**Crystals of space group P4/mbm: selection by formation energy**

Target: a formation energy of −3.367 eV/atom, within 0.100 eV/atom, among 15 crystals of space group P4/mbm. Each candidate is calculated separately with PBEsol in GPAW.

Table: mean nearest-neighbour distance of the candidates, from earlier calculations.

<table>
<tr><th>candidate</th><th>mean nearest-neighbour distance (Å)</th></tr>
<tr><td>Li2Cd5</td><td>2.9051</td></tr>
<tr><td>K3SiF7</td><td>2.0691</td></tr>
<tr><td>K3SiCl7</td><td>2.5961</td></tr>
<tr><td>V2Ga5</td><td>2.6410</td></tr>
<tr><td>Zr2TaGe2</td><td>2.6392</td></tr>
<tr><td>Hf3Ga2</td><td>2.6806</td></tr>
<tr><td>RbAlF4</td><td>1.9918</td></tr>
<tr><td>KAlF4</td><td>1.9792</td></tr>
<tr><td>Ga5W2</td><td>2.6827</td></tr>
<tr><td>K3SiBr7</td><td>2.7861</td></tr>
<tr><td>Hf3B2</td><td>2.2687</td></tr>
<tr><td>Li2Sn5</td><td>2.9935</td></tr>
<tr><td>SrNbO3</td><td>2.1448</td></tr>
<tr><td>Y2MgGe2</td><td>2.7449</td></tr>
<tr><td>Y2Pd2Pb</td><td>2.8449</td></tr>
</table>

Earlier results for crystals of space group P4/mbm show that those with a larger mean nearest-neighbour distance mostly have a higher formation energy. This guides the choice of candidates.

Starting with Li2Cd5 gives −0.126 eV/atom. Above target, so the next choice is RbAlF4, with a smaller mean nearest-neighbour distance of 1.9918 Å. It yields −3.339 eV/atom. This meets the target within the tolerance, and the search among the crystals ends here.